Setting the biaxial strain in the (001) plane to reach a chosen strain normal to the plane in GaSb (zinc blende)

The aim is to find the biaxial strain in the (001) plane that gives GaSb (zinc blende) a strain normal to the plane of 0.813 %, to within 0.200 %. We run calculations with r2SCAN in VASP to find it. The runs are limited to -2, -1, +1 and +2 %.

We begin with a run at -2 %. It gives 1.671 %.

The result was too high, so the setting had to change. From physics, a crystal that is stretched in a plane usually gets thinner across it. This points to -1 %, which gave 0.850 %. That is close enough to the target of 0.813 %. The search stops here.